### Crystals that contain niobium: locating a crystal with a chosen formation energy

We search 12 crystals that contain niobium for a formation energy of -1.02 eV/atom. The tolerance is 0.06 eV/atom. Candidates are calculated one after the other with optB88-vdW in VASP. We already know the mean atomic mass of all candidates. The table shows it.

| candidate | mean atomic mass (u) |
|---|---|
| TiNbSi2 (Heusler) | 49.2 |
| NbP (WC type) | 61.9 |
| Ta4NbC5 (I4/mmm) | 87.7 |
| NbRh (P4/mmm) | 97.9 |
| NaLiNb2O6 (R3) | 31.2 |
| NbMo2 (I4/mmm) | 94.9 |
| TiNbN2 (P4/mmm) | 42.2 |
| NbRe2 (I4/mmm) | 155.1 |
| HfTa2NbGa2Co6 (P3m1) | 93.9 |
| HfTa2NbCo6Ge2 (P3m1) | 94.3 |
| Nb3B2C (Amm2) | 52.1 |
| Nb2CN (P3m1) | 53.0 |

In earlier results for crystals that contain niobium, a higher formation energy mostly comes with a higher mean atomic mass. Candidates are chosen with this in mind.

The first candidate is Ta4NbC5. Its formation energy comes out at -0.69 eV/atom. Since the value is too high, we try NbP. Its mean atomic mass of 61.9 u is lower. The result is -1.00 eV/atom. This is the crystal sought. In total, two runs were made.